At which share of I replaced by Cl does the volume per atom of CsSnI3 (cubic perovskite) reach 38.3 Å³, within 0.7 Å³? Calculations with PBEsol in VASP answer this. We are restricted to the settings 0, 33.3, 66.7 and 100 %, since these are the only ones for which calculations can be run.

At 100 %, the starting point, the result is 33.7 Å³. A value that is too low at the very edge of the range leaves only one side to search. Of the settings on that side, 33.3 % comes next. It gives 42.2 Å³.

By a linear estimate from the two latest runs the target lies at about 64 %, so the next run is made at 66.7 %, the nearest setting available. It gives 38.1 Å³. This is close enough to the target, and no further run is needed.